We calculate the density of 9 crystals that contain cobalt one by one with MS1 in VASP until one reaches 10.14 g/cm³ within 0.10 g/cm³. The table below lists the known mean atomic mass of every candidate.

| candidate | structure | mean atomic mass (u) |
|---|---|---|
| Al2CoRu | Heusler | 53 |
| CoMo | Pmma | 77 |
| Fe2CoNi4Pd | P4/mmm | 64 |
| Al2CoIr | Heusler | 76 |
| CoPb | P6/mmm | 133 |
| FeCoNi2 | P4/mmm | 58 |
| ZrCo2Si2 | I4/mmm | 53 |
| TiCo2Si2 | I4/mmm | 44 |
| CoNi | R-3m | 59 |

Earlier results establish a rule that holds for crystals that contain cobalt: the mean atomic mass and the density mostly rise together. This rule steers the search.

The first candidate is TiCo2Si2, and its density comes out as 5.88 g/cm³. The result is too low. A higher mean atomic mass points to CoMo, with 77 u, and the calculation gives 10.23 g/cm³. The result matches the target within the tolerance, which identifies this crystal as the one sought.